The question is which of 16 crystals that contain tin reaches a bulk modulus of 44.44 GPa, within 4.00 GPa. We answer it by calculating one candidate after the other with PET-OMat-S in UPET. The mean nearest-neighbour distance of each candidate is known from earlier calculations and is listed below.

| candidate | mean nearest-neighbour distance (Å) |
|---|---|
| Si5Sn2C (Cmm2) | 2.2170 |
| Si7Ge2SnC2 (Cm) | 2.1273 |
| InCuSn (half-Heusler) | 2.7776 |
| CuPd2Sn (P3m1) | 2.6620 |
| CaLaSn5Pb (Pmm2) | 3.3570 |
| Ti2HgSn (Pmmm) | 2.9829 |
| Fe6SiSn2 (P-62m) | 2.4148 |
| Sc3SnN (Pm-3m) | 2.4170 |
| Zn2SnTe2Se (P-3m1) | 2.8759 |
| MnZnSn2O6 (R3) | 2.0735 |
| Ca2GeSn (Amm2) | 2.9744 |
| SnSb (rock salt) | 3.0897 |
| Ru3Sn2 (R-3m) | 2.7361 |
| InCuAu2Sn4 (P2/m) | 2.7409 |
| CoAu3Sn4 (P2/m) | 2.6769 |
| CuAg3Pd2Sn2 (Pm) | 2.8056 |

Earlier results for crystals that contain tin show that those with a larger mean nearest-neighbour distance mostly have a lower bulk modulus. We use this to guide the choice.

The first candidate is Sc3SnN, and its bulk modulus comes out as 103.11 GPa. Too high, then, and so the next candidate should have a larger mean nearest-neighbour distance. We take SnSb (3.0897 Å) and find 48.43 GPa. That is close enough to the target of 44.44 GPa, so this crystal is our answer.